The question was at which pressure V2Sb2P3Cl3 (Pmm2) would have a lattice parameter b of 8.9822 Å, to within 0.0050 Å. Calculations with PBEsol in VASP were used to answer it. We were able to run the calculations at 0, 0.5, 1, 1.5 and 2 GPa and at no other settings.

The first setting tried was 2 GPa, and the result was 8.9252 Å. At this point the value was too low. From physics, pressure usually shortens the lattice parameters. Following this, 1.5 GPa was run next and gave 8.9543 Å.

The last two runs, joined by a straight line, pointed to about 1.02 GPa. Since the nearest available setting was 1 GPa, the run was made there. It gave 8.9788 Å. This met the target: at 1 GPa, the value was 8.9788 Å, after three runs in total.